Biaxial strain in the (0001) plane as a route to a target in-plane stress in YGa2InO6 (P-3m1)

The question is at which biaxial strain in the (0001) plane the in-plane stress of YGa2InO6 (P-3m1) reaches -3.853 GPa, within 0.700 GPa. Calculations with PBEsol in VASP 6.6.1 answer it. Calculations are available only at -3, -1.5, +1.5 and +3 %, so the answer must be chosen from these settings.

Starting at -3 % gives -8.620 GPa. It is known that more stretching needs more tensile stress. The present value is too low, so the search moves to +1.5 % and obtains 3.283 GPa. The last two points, joined by a straight line, meet the target at roughly -1.2 %. The closest available setting is -1.5 %, with a result of -3.916 GPa. This meets the target of -3.853 GPa within the tolerance, and no further runs are needed.